### Finding a crystal with a chosen band gap among crystals of space group P321

PBE calculations in GPAW 26.7.0, one candidate at a time, are used to find which of 11 crystals of space group P321 has a band gap of 5.627 eV to within 0.200 eV.

From earlier calculations, the mean nearest-neighbour distance of each candidate is known:

| candidate | mean nearest-neighbour distance (Å) |
|---|---|
| ZrSiO4 | 1.7665 |
| Mg3WPb3Sb2O14 | 1.9749 |
| Hg3WPb3Sb2O14 | 2.0115 |
| NaScAg2AsP | 2.6866 |
| SiCO4 | 1.4875 |
| TiSiO4 | 1.7103 |
| Cd3WPb3Sb2O14 | 2.0002 |
| SnSiO4 | 1.7607 |
| SiGeO4 | 1.6862 |
| Zn3WPb3Sb2O14 | 1.9759 |
| Na3Sc3Ag6As4P2 | 2.6948 |

Among crystals of space group P321, a larger mean nearest-neighbour distance has mostly gone with a smaller band gap in earlier results. The search uses this to pick candidates. The search starts at NaScAg2AsP, which gives a band gap of 0.000 eV. The result is too low. Moving to a smaller mean nearest-neighbour distance, SiCO4 at 1.4875 Å gives 5.603 eV. This crystal is the one that was looked for, and the search ends.